Finding a target maximum gap near the Fermi level in germanium-doped crystals

Among 12 germanium-doped crystals, we look for a maximum gap near the Fermi level of 0.23 eV within 0.04 eV. Candidates are run one after another, with LDA in CP2K 2026.2. For each candidate, the distance to the site's neighbours is known from earlier calculations:

```json
[
  {"candidate": "ZnSiAsP", "crystal structure": "Cc", "defect": "Ge-doped, cell of 32 atoms", "mean distance to neighbours (Å)": 2.35},
  {"candidate": "Al2InAs3", "crystal structure": "C222", "defect": "Ge-doped, cell of 24 atoms", "mean distance to neighbours (Å)": 2.48},
  {"candidate": "Si4SnC5", "crystal structure": "P3m1", "defect": "Ge-doped, cell of 40 atoms", "mean distance to neighbours (Å)": 1.92},
  {"candidate": "GaS", "crystal structure": "P6_3/mmc", "defect": "Ge-doped, −2.25% biaxial strain in the (0001) plane, cell of 32 atoms", "mean distance to neighbours (Å)": 2.39},
  {"candidate": "Sc2AlGaN4", "crystal structure": "I-4", "defect": "Ge-doped, cell of 32 atoms", "mean distance to neighbours (Å)": 1.86},
  {"candidate": "Al2GaBP4", "crystal structure": "Pmm2", "defect": "Ge-doped, cell of 32 atoms", "mean distance to neighbours (Å)": 2.41},
  {"candidate": "Al5InSb6", "crystal structure": "Pm", "defect": "Ge-doped, cell of 24 atoms", "mean distance to neighbours (Å)": 2.47},
  {"candidate": "InAlSb2", "crystal structure": "R3m", "defect": "Ge-doped, −1% biaxial strain in the (0001) plane, cell of 28 atoms", "mean distance to neighbours (Å)": 2.68},
  {"candidate": "Ga7As2P5", "crystal structure": "R3m", "defect": "Ge-doped, cell of 42 atoms", "mean distance to neighbours (Å)": 2.38},
  {"candidate": "Al2AsP", "crystal structure": "P3m1", "defect": "Ge-doped, cell of 32 atoms", "mean distance to neighbours (Å)": 2.43},
  {"candidate": "ZnSiP2", "crystal structure": "I-42d", "defect": "Ge-doped, cell of 32 atoms", "mean distance to neighbours (Å)": 2.30},
  {"candidate": "GaIn2P3", "crystal structure": "P3m1", "defect": "Ge-doped, cell of 24 atoms", "mean distance to neighbours (Å)": 2.37}
]
```

Among germanium-doped crystals, distance to the site's neighbours and maximum gap near the Fermi level mostly move in opposite directions: a larger distance to the site's neighbours tends to mean a smaller maximum gap near the Fermi level. This guides our choice.

The search begins with Ge-doped ZnSiP2. The result is 1.16 eV.

Above target. Ge-doped InAlSb2 has a larger distance to the site's neighbours, 2.68 Å, and gives 0.25 eV.

The result meets the target of 0.23 eV, so this is our crystal.